**Search of films with (100) faces that contain phosphorus for a wanted electron affinity**

For 10 films with (100) faces that contain phosphorus, the aim was to find one with an electron affinity of 2.29 eV, within 0.07 eV. The electron affinity was obtained one candidate at a time, with r2SCAN in the unnamed code. From earlier calculations, the following values of mean nearest-neighbour distance are available for the candidates:

| candidate | crystal structure | film | mean nearest-neighbour distance (Å) |
|---|---|---|---|
| Sr2ZnAsP(100) | Cmc2_1 | 8.4 Å | 2.61 |
| Ca4P2O(100) | I4/mmm | 11.3 Å | 2.51 |
| Ba2Sr2P2O(100) | I4/mmm | 9.6 Å | 2.78 |
| Al3In2P5(100) | Imm2 | 8.0 Å | 2.37 |
| LaZnPO(100) | P4/nmm | 6.0 Å | 2.32 |
| Cd2SiSnP4(100) | I-4 | 8.6 Å | 2.36 |
| Ga3As2P(100) | Imm2 | 7.9 Å | 2.37 |
| BeCdSn2P4(100) | I-4 | 5.7 Å | 2.29 |
| BaZn2P2(100) | I4/mmm | 5.9 Å | 2.54 |
| In5Sb2P3(100) | Imm2 | 4.3 Å | 2.56 |

Earlier results for films with (100) faces that contain phosphorus show that those with a larger mean nearest-neighbour distance mostly have a smaller electron affinity, and this was used to guide the choice of candidates. The search was started with Ca4P2O(100), which gave 2.52 eV. Too high a result was obtained, and the next candidate, BaZn2P2(100), was picked for its larger mean nearest-neighbour distance of 2.54 Å. Its result is 3.54 eV. The rule of thumb did not hold for BaZn2P2(100): its result lies further from the target. So more than the mean nearest-neighbour distance counts, and further candidates were calculated. To bring the result down, Ba2Sr2P2O(100) was taken next, as its mean nearest-neighbour distance of 2.78 Å is larger. It gave 1.33 eV. Too low, so the search moved to a smaller mean nearest-neighbour distance, choosing Sr2ZnAsP(100) at 2.61 Å. It gave 2.32 eV. With this value the target of 2.29 eV is reached within the tolerance, and this crystal was taken as the answer after four runs.